## Al4SbP3 (Cm): setting the band gap through the choice of shear strain between [010] and [001]

The question is at which shear strain between [010] and [001] the band gap of Al4SbP3 (Cm) reaches 1.318 eV, within 0.006 eV. I approached it with HSE06@PBE calculations in GPAW. The crystal structures had been relaxed with r2SCAN before these calculations. No settings other than 0, +1.2, +2.4 and +3.6 % can be used for the runs.

At 0 %, the calculation gives 1.337 eV.
With the first run at the end of the available range giving a value that is too high, all remaining settings lie on one side of it. Of these, +2.4 % is tried next and gives 1.275 eV.
Drawing a straight line through the two most recent points puts the target near +0.7 %, so the next run is at +1.2 %, the closest setting available, and it yields 1.316 eV.
This lies within the tolerance, so the search ends here.